For 13 crystals of space group I4/mmm that contain nickel, the aim was to find one with a density of 9.5 g/cm³, within 0.2 g/cm³. The density was obtained one candidate at a time, with LDA in Quantum ESPRESSO 7.5. For each candidate, the mean atomic mass, which was known beforehand, is given in the following table.

\begin{tabular}{lr}
\hline
candidate & mean atomic mass (u) \\
\hline
Ni & 59 \\
YNi2Si2 & 52 \\
CaNi2P2 & 44 \\
LaNi2P2 & 64 \\
AlGaNi12Si2 & 54 \\
NiSi2 & 38 \\
Fe2Ni & 57 \\
TaNi3 & 89 \\
ZrNi2Si2 & 53 \\
HfNi2Si2 & 70 \\
VNi3 & 57 \\
LaNi2Si2 & 62 \\
CaNi2Si2 & 43 \\
\hline
\end{tabular}

In the search, use was made of earlier results for crystals of space group I4/mmm that contain nickel, which show that a higher density is mostly found together with a higher mean atomic mass. For Fe2Ni, the first candidate, the density came out as 9.0 g/cm³. Too low a result was obtained, and the next candidate, Ni, was picked for its higher mean atomic mass of 59 u. Its result is 9.6 g/cm³. The tolerance is met, so this is the crystal that was being looked for.